The shear modulus of Ni4Ir5 (I4/mmm) and the share of Ir replaced by Fe needed to hit the target

To see where the shear modulus of Ni4Ir5 (I4/mmm) comes to 58.6 GPa within 2.0 GPa, I varied the share of Ir replaced by Fe and calculated each case with MACE-MPA-0 in MACE 0.3.16. Any run I do has to be at one of 40, 60, 80 and 100 %, as no other settings are possible.

I started at 60 % and got 94.2 GPa. Since the value was too high and one run says nothing about the direction, I checked 40 % too and found 106.7 GPa. This made things worse, so I went the other way, to 100 %, and found 58.9 GPa. That falls within the tolerance, so I did not need further runs. It took three runs in all.

Below are all the runs I just described, in the order I made them.

```
share replaced (%)  shear modulus (GPa)
60                                 94.2
40                                106.7
100                                58.9
```